Which of 9 films with (10-10) faces has a surface energy of 0.65 J/m², within 0.06 J/m²? Candidates are calculated one after another with PET-OMat-S in UPET. Each candidate's mean nearest-neighbour distance, taken from earlier calculations, is shown in the following table.

| candidate | crystal structure | film | mean nearest-neighbour distance (Å) |
|---|---|---|---|
| Ni2RuSi6(10-10) | P-3m1 | 10.0 Å | 2.3336 |
| NiCu(10-10) | R-3m | 5.0 Å | 2.4314 |
| Pt2Si(10-10) | P-62m | 11.2 Å | 2.4245 |
| ZrN(10-10) | NiAs type | 10.9 Å | 2.2553 |
| MnAl2Si(10-10) | P6_3/mmc | 10.3 Å | 2.4587 |
| Pb3Te2Se(10-10) | P-3m1 | 11.6 Å | 3.0406 |
| CoSn(10-10) | P6/mmm | 6.0 Å | 2.5450 |
| NiSb(10-10) | NiAs type | 13.8 Å | 2.5525 |
| ZrHf2C3(10-10) | P-3m1 | 8.6 Å | 2.1889 |

Within films with (10-10) faces, earlier results link a larger mean nearest-neighbour distance to a lower surface energy in most cases, which guides the choice of candidates.

For MnAl2Si(10-10), the first candidate, the calculation gives 1.97 J/m².

With the result too high, Pb3Te2Se(10-10) is chosen for its larger mean nearest-neighbour distance of 3.0406 Å. It returns 0.32 J/m².

Since the result falls short of the target, NiSb(10-10) follows, its mean nearest-neighbour distance being smaller at 2.5525 Å. The result is 0.89 J/m².

For a target of 0.65 J/m², the results and the search rule narrow the mean nearest-neighbour distance to the range from 2.5525 Å to 3.0406 Å. No remaining candidate lies in that range. The nearest value found belongs to NiSb(10-10): 0.89 J/m².